The task is to find, among 14 sulfur-doped crystals, one whose substitution energy equals -1.437 eV to within 0.200 eV. Candidates are calculated one after another with HSE06, using the unnamed plane-wave code.

Previous calculations have established the change in volume per atom of all the candidates, which are summarised in the table below.

| candidate | crystal structure | defect | change in volume (%) |
|---|---|---|---|
| CdTe | wurtzite | S-doped, cell of 36 atoms | -1.8 |
| LiTaO3 | R3c | S-doped, cell of 40 atoms | 3.7 |
| Ca2Ga2O5 | Ima2 | S-doped, cell of 36 atoms | 4.8 |
| Ti2O | CdI2 type | S-doped, cell of 27 atoms | 3.7 |
| YGaO3 | Pnma | S-doped, cell of 40 atoms | 3.5 |
| InAs | rock salt | S-doped, cell of 32 atoms | -0.4 |
| BaCu4As2 | R-3m | S-doped, cell of 28 atoms | -0.7 |
| Ba2IrO4 | I4/mmm | S-doped, cell of 35 atoms | 3.2 |
| Y4HfN5 | I4/m | S-doped, cell of 30 atoms | 3.1 |
| Ga4CdSb4Se | R3m | S-doped, cell of 30 atoms | -0.8 |
| GeSe2 | I-42d | S-doped, cell of 48 atoms | -0.4 |
| InCuO2 | R-3m | S-doped, cell of 28 atoms | 3.8 |
| MgSiO3 | Pnma | S-doped, cell of 40 atoms | 4.5 |
| ZrSiO4 | I4_1/a | S-doped, cell of 24 atoms | 5.1 |

Among sulfur-doped crystals, previous calculations indicate that a larger change in volume per atom usually goes with a higher substitution energy. This trend informs which candidate to examine next. Beginning with S-doped InCuO2, the substitution energy is found to be 2.246 eV. The result exceeds the target, and the search turns to a smaller change in volume per atom. The choice is S-doped InAs, at -0.4 %, which yields -1.338 eV. At -1.338 eV, the value for S-doped InAs satisfies the requirement, after two runs in all.